## Finding a crystal with a chosen minimum direct gap among crystals that contain tellurium

Which of 10 crystals that contain tellurium had a minimum direct gap of 4.788 eV, within 0.200 eV? To find out, we calculated the minimum direct gap of one candidate at a time, using TASK in GPAW. All structures had been relaxed with r2SCAN before we ran the calculations described here.

The table below lists the mean atomic mass of each candidate, which was already known before the search.

```
candidate           mean atomic mass (u)
MgTe (zinc blende)                  76.0
GeBi2Te2Se2 (Imm2)                 129.1
HgCdTe2 (Pmc2_1)                   142.1
MgZn5Te5S (P3m1)                    85.1
Zn3CdTe4 (Pmm2)                    102.4
Ge2Sb2Te4Se (Cm)                   108.7
Zn5HgTe5S (P3m1)                    99.8
CdPb3Te2S2 (Cmm2)                  131.7
MgTe (wurtzite)                     76.0
MgTe (rock salt)                    76.0
```

Our choice was guided by earlier results for crystals that contain tellurium. In those, a higher mean atomic mass had mostly come with a smaller minimum direct gap. The first candidate was MgZn5Te5S, and its minimum direct gap came out as 1.890 eV. This was too low, so next we chose a crystal with a lower mean atomic mass: MgTe (zinc blende), whose mean atomic mass is 76.0 u. It gave 4.790 eV. The value lay within the tolerance, so this crystal was the one, and the search was complete after two runs.